## Finding the pressure at which MoSeO4 (Cmmm) reaches a chosen volume per atom

Calculations with PET-OMat-S in UPET 0.3.1 are used to find out which pressure brings the volume per atom of MoSeO4 (Cmmm) to 11.814 Å³, to within 0.020 Å³. It should be kept in mind that runs are possible only at 0, 2.5, 5 and 7.5 GPa.

The search starts at 0 GPa, where the result is 11.981 Å³. At this stage the value is too high. Since pressure lowers the volume per atom, the search moved to 2.5 GPa, and the calculation there gave 11.813 Å³. This meets the target of 11.814 Å³ within the tolerance, and the search ends. Interpolation between the runs gives about 2.49 GPa as the setting for exactly 11.814 Å³.